This memo sets out a search among 10 crystals that contain chlorine for a formation energy of −2.1321 eV/atom within 0.0500 eV/atom, calculating one candidate at a time with PBEsol in VASP 6.6.1. Earlier calculations give the following values of mean nearest-neighbour distance for the candidates.

| candidate | mean nearest-neighbour distance (Å) |
|---|---|
| Co2As2PCl (P2_1) | 2.27 |
| Cs2InBiCl6 (P4/mmm) | 2.93 |
| Cs3GaCl6 (Fm-3m) | 2.76 |
| Ag3Br2Cl (P-6m2) | 2.79 |
| K4Cl3F (Pm-3m) | 3.05 |
| BaPbC2S2N2Cl2 (Pm) | 1.95 |
| Cs4SnPb3Cl12 (Im-3m) | 3.02 |
| Co2NiAs2Cl2 (Cm) | 2.21 |
| Cd2BrCl3 (P-6m2) | 2.55 |
| BaCdC2S2N2Cl2 (Pm) | 1.86 |

In crystals that contain chlorine, earlier calculations show the formation energy tending to be lower when the mean nearest-neighbour distance is larger. Candidates are chosen with this in mind.

Starting with BaCdC2S2N2Cl2, the formation energy comes out at −0.6111 eV/atom. The value exceeds the target. We therefore moved to Cs2InBiCl6, whose mean nearest-neighbour distance is larger at 2.93 Å, and obtained −1.3905 eV/atom. Being too high, this points towards a larger mean nearest-neighbour distance. The candidate K4Cl3F, with a mean nearest-neighbour distance of 3.05 Å, gives −2.1049 eV/atom. This crystal meets the requirement, and no further candidates need checking.